Calculations with AM05 in VASP, done one candidate at a time, are used to find which of 15 crystals that contain vanadium has a density of 7.3 g/cm³ within 0.2 g/cm³.

Each candidate's mean atomic mass, known beforehand, is given in the following table.

| candidate | structure | mean atomic mass (u) |
|---|---|---|
| NbVCO | P3m1 | 42.96 |
| YScV2O8 | I-4 | 30.31 |
| V3Sn | Pm-3n | 67.88 |
| TaVO5 | I4mm | 44.56 |
| ZrTiV2Si8 | C222 | 38.80 |
| V3Ag | Cu3Au type | 65.17 |
| V2Al | I4/mmm | 42.96 |
| TaVCN | R3m | 64.48 |
| Ta3VSe10 | Amm2 | 98.82 |
| V12FeCoNi2 | Fm-3 | 52.72 |
| LuYV2O8 | I-4 | 41.15 |
| V3Cr | Fm-3m | 51.21 |
| Nb5VSn2 | P-4m2 | 94.11 |
| V3B2 | P4/mbm | 34.89 |
| VCoSe4 | Cmmm | 70.96 |

The choice is guided by earlier results for crystals that contain vanadium: those with a higher mean atomic mass mostly have a higher density.

1. The first candidate is LuYV2O8, with a density of 5.9 g/cm³.
2. With the result too low, V12FeCoNi2 is chosen for its higher mean atomic mass of 52.72 u. It returns 7.2 g/cm³.

Here the crystal that was looked for is found, and no further candidates are needed.